## Searching crystals of two elements for a wanted density

Problem: which of 10 crystals of two elements has a density of 6.64 g/cm³, within 0.20 g/cm³? The density is calculated with BLYP in ABACUS, one candidate at a time.

The table gives the known mean atomic mass of the candidates:

| candidate | structure | mean atomic mass (u) |
|---|---|---|
| KCl | rock salt | 37.27 |
| InAs | zinc blende | 94.87 |
| GaP | zinc blende | 50.35 |
| PbSe | rock salt | 143.09 |
| BN | zinc blende | 12.41 |
| InP | zinc blende | 72.90 |
| CuI | zinc blende | 95.22 |
| SiC | zinc blende | 20.05 |
| TiC | rock salt | 29.94 |
| NaCl | rock salt | 29.22 |

Since earlier results for crystals of two elements mostly pair a higher mean atomic mass with a higher density, this trend directs the search. The first candidate is SiC, with a density of 3.01 g/cm³. Since the value is too low, the search moves to a higher mean atomic mass. The choice is CuI (95.22 u), which gives 5.24 g/cm³. Drawing a straight line through the last two results gives a mean atomic mass of about 142.41 u for the target. Next, then, is PbSe (143.09 u), with 7.49 g/cm³. Answer: none of the remaining candidates. To reach the target of 6.64 g/cm³, the wanted crystal would need a mean atomic mass from 95.22 u to 143.09 u, judging by the results so far and the rule used in the search. No untried candidate lies in that range. The nearest result came from PbSe, at 7.49 g/cm³.